Determination of the pressure required for a target lattice parameter a in NbMoTe2Se2 (P-6m2)

Calculations at the PBE+D3(BJ) level with VASP were used to find the pressure for which the lattice parameter a of NbMoTe2Se2 (P-6m2) equals 3.315 Å to within 0.004 Å. The search is limited to the values 0, 1.5, 3 and 4.5 GPa, at which calculations can be performed.

The search was started at 0 GPa, where 3.398 Å was found. The value obtained so far was too high. Since pressure usually shortens the lattice parameters, the search moved to 3 GPa, which gave 3.340 Å. A straight line through the last two runs reaches the target at about 4.3 GPa. The nearest available setting, 4.5 GPa, gave 3.315 Å. With this value, the target is reproduced within the tolerance, and the search was terminated.